The task is to find the biaxial strain in the (001) plane at which MnFeNi2 (Pmmm) has a mean nearest-neighbour distance of 2.4337 Å. A deviation of 0.0008 Å is allowed. Each run is a calculation with PBEsol, done in VASP. A calculation is possible at 0, +0.8, +1.6 and +2.4 %, but at no other setting.

The first run is at 0 %. It gives 2.4423 Å.

Step 2. The value from the first run is too high. That run used an end setting, so all remaining settings lie on one side of it. We take +1.6 % next. The result is 2.4341 Å. That is within the tolerance, and no further run is needed.